We look for the share of W replaced by Mo that gives ZrHfW4 (F-43m) a volume per atom of 18.489 Å³, to within 0.020 Å³. Each run is a SevenNet-0 calculation in SevenNet. For this search, the available settings are 0, 25, 50, 75 and 100 %. Values in between cannot be calculated.

Run one is at 100 %. It yields 18.326 Å³.

Because the first run sat at the end of the range and came out too low, only one side can be searched. 75 % is tried next. It yields 18.409 Å³.

Draw a straight line through the last two results. It hits the target at about 51 %. We run the nearest setting, 50 %, and get 18.500 Å³.

It meets the tolerance. In total the search took three runs.